Solving for the strain along [001] under uniaxial stress at which Al2SbAs (P-4m2) reaches a target c-axis lattice thermal conductivity at 300 K

The target is a c-axis lattice thermal conductivity at 300 K of 30.1 W/(m K) for Al2SbAs (P-4m2), within 0.1 W/(m K). The setting to vary is the strain along [001] under uniaxial stress. Each run uses PBEsol in VASP. The search is limited to the settings -2.4, -1.2, +1.2 and +2.4 %.

At +2.4 %, the first run yields 32.4 W/(m K). An extreme setting was tried first. The value there is too high. Only one direction is left open. Setting +1.2 % is run next. It yields 32.2 W/(m K). The step helped, but not enough. We continue to −1.2 %. This gives 31.0 W/(m K). A straight line through the last two runs reaches the target at about −3.0 %. The nearest available setting is −2.4 %. It gives 30.0 W/(m K). This matches the target of 30.1 W/(m K) within the tolerance. The search ends after four runs.